We determine the biaxial strain in the (111) plane at which the volume per atom of CsHgF3 (cubic perovskite) reaches 18.981 Å³ to within 0.020 Å³, using r2SCAN calculations performed with GPAW. The available runs are restricted to settings of -3.6, -2.4, -1.2 and 0 %.

The search starts at 0 % and returns 19.464 Å³. The value obtained so far is too high. Since stretching a crystal usually gives it more volume, the next run used -2.4 %, which gave 19.135 Å³.

The straight line through the preceding two runs meets the target at roughly -3.5 %. At the nearest available setting, -3.6 %, the result is 18.970 Å³. The value thus meets the target of 18.981 Å³ within the stated tolerance, and the search ends here after three runs.

All runs described above are collected in the table below, in chronological order.

```
strain (%)  volume per atom (Å³)
0                         19.464
-2.4                      19.135
-3.6                      18.970
```